## Tuning the density of C (diamond) by share of C replaced by Si

The aim is to find the share of C replaced by Si that brings the density of C (diamond) to 3.57 g/cm³, to within 0.06 g/cm³. Each run is a calculation with PBEsol in VASP 6.6.1. Calculations are available only at 0, 25, 62.5, 87.5 and 100 %.

The first run, at 100 %, gives 2.32 g/cm³. At the first setting, which lies at the edge of the range, the value was too low. The search continues on the only side left, with 62.5 %, and the result is 2.94 g/cm³. By a linear estimate from the last two runs, the target lies at about 24 %. The closest setting that can be used is 25 %, and it gives 3.35 g/cm³. Drawing a straight line through the last two results puts the target near 5 %. The run is made at 0 %, the nearest available setting, and gives 3.55 g/cm³. That is close enough to the target of 3.57 g/cm³, and the search stops here.